Dependence of the strain normal to the plane of WS2 (R3m) on biaxial strain in the (0001) plane

This section determines, by rev-vdW-DF2 calculations in Quantum ESPRESSO, the biaxial strain in the (0001) plane for which the strain normal to the plane of WS2 (R3m) is 1.461 %, within 0.100 %. Results may be obtained at -2.4, -1.2, +1.2 and +2.4 %, but not at intermediate or other settings.

The search begins at -1.2 %, where the result is 0.719 %.

At this stage the result was too low. It is known that a crystal that is stretched in a plane usually gets thinner across it. Accordingly, the search moved to -2.4 %, where the calculated value was 1.435 %. This result lies within the tolerance, and the search ended.